Calculations with PBE+SOC in GPAW 26.7.0 were run on 10 crystals that contain phosphorus, one at a time, to find one whose minimum direct gap reached 1.048 eV within 0.050 eV. The calculations started from structures already relaxed with PBE.

Before the runs, the mean atomic mass of all candidates was available, as follows.

| candidate | structure | mean atomic mass (u) |
|---|---|---|
| Ga3As2P | P3m1 | 65 |
| GaAlP2 | Pmc2_1 | 40 |
| Al4SbAsP2 | P-42m | 46 |
| AlGaInP3 | P3m1 | 51 |
| Al2GaAs2P | Imm2 | 51 |
| AlGa2P3 | P3m1 | 43 |
| Al2In2SbAs2P | Pm | 73 |
| Ga3AsP2 | Imm2 | 58 |
| GaAlP2 | R3m | 40 |
| Ga2AsP | P-4m2 | 61 |

Among crystals that contain phosphorus, a higher mean atomic mass had mostly gone with a smaller minimum direct gap in earlier results. The search was steered by this. A first calculation on Al2In2SbAs2P gave a minimum direct gap of 0.228 eV. Too low, so a crystal with a lower mean atomic mass was taken next: Ga3AsP2 (mean atomic mass 58 u). It gave 1.046 eV. The value fell within the tolerance, so the search ended with this crystal.